Which share of Cl replaced by I gives CsTiCl3 (cubic perovskite) the volume per atom we want?

At which share of Cl replaced by I does the volume per atom of CsTiCl3 (cubic perovskite) reach 37.5 Å³, within 0.6 Å³? We answer this with PBEsol calculations in GPAW. The available runs cover 0, 33.3, 66.7 and 100 %, and no other settings.

Our first run is at 33.3 %. The result is 29.2 Å³. The value lies below the target, and one run alone does not show the direction. So we also calculate at 0 % and get 25.0 Å³. A linear estimate based on the last two runs points to about 99 %. We take the nearest available setting, 100 %, which gives 37.1 Å³. That meets the target of 37.5 Å³ within the tolerance, and the search ends.

All runs so far are summarised below, listed in the order in which they were made.

```
share replaced (%)	volume per atom (Å³)
33.3	29.2
0	25.0
100	37.1
```